### Looking through crystals that contain iron for the Young's modulus we are after

Take 13 crystals that contain iron. We look for a Young's modulus of 70.0 GPa, with a tolerance of 7.0 GPa. We calculate one crystal after another with MACE-MPA-0 in MACE.

The table below lists the volume per atom for each candidate. These values come from earlier calculations.

```
candidate           volume per atom (Å³)
FeCoPd (P-3m1)                      13.0
Fe3Co2Ni7 (P2/m)                    11.2
Fe5CoTe6 (P-3m1)                    18.3
Fe3CoB2 (Fmm2)                       8.9
FeCoNi2 (Pmmm)                      11.2
MnFeCoNi2 (Pc)                      11.4
FeCu (P4/mmm)                       12.0
MnFe2Ni2Pt3 (Pmmm)                  13.5
ScIn3Fe2S8 (R-3m)                   21.5
FeN (rock salt)                      8.5
Fe2Ni3 (R-3m)                       11.3
FeCo2Pd3 (Pmm2)                     13.6
FeCuP2O7 (C2)                       11.5
```

Earlier results for crystals that contain iron show a trend. Those with a larger volume per atom mostly have a lower Young's modulus. We use this to guide the choice. First up is FeCuP2O7, which gives 80.6 GPa. That is too high. So we want a crystal whose volume per atom is larger. We take FeCu, with a volume per atom of 12.0 Å³. It gives 144.2 GPa. The rule of thumb fails for FeCu. Its result is further from the target. The volume per atom is only part of the picture. Since the value lies above the target, FeCo2Pd3 is chosen for its larger volume per atom of 13.6 Å³. It yields 181.3 GPa. With FeCo2Pd3, we got further from the target. The rule of thumb did not hold here. The volume per atom clearly is not the whole story. Since the result is too high, Fe5CoTe6 comes next. Its volume per atom of 18.3 Å³ is larger. The calculation gives 110.2 GPa. The last two results define a straight line. That line reaches the target near a volume per atom of 21.0 Å³. So we take ScIn3Fe2S8, at 21.5 Å³, and get 74.3 GPa. This is close enough. ScIn3Fe2S8 comes out at 74.3 GPa. In total we needed five runs.